## Volume per atom of SiGe3O8 (P2) as a function of strain along [100] under uniaxial stress

The aim of this series of runs is to find the strain along [100] under uniaxial stress at which the volume per atom of SiGe3O8 (P2) reaches 9.30 Å³, within 0.01 Å³. Each run is a rigid-ion Morse calculation in LAMMPS. Runs can be carried out at 0, +1.5, +3 and +4.5 % and at no other settings.

The first run, at 0 %, gives 9.13 Å³.

The result up to here was too low. Given that stretching a crystal usually gives it more volume, the appropriate next setting was +1.5 %, and it gave 9.21 Å³.

From a straight line through the previous two points, the target should lie at about +3.2 %. The run at +3 %, the closest setting available, returns 9.30 Å³.

The target is reached at +3 %, with 9.30 Å³. This took three runs in all.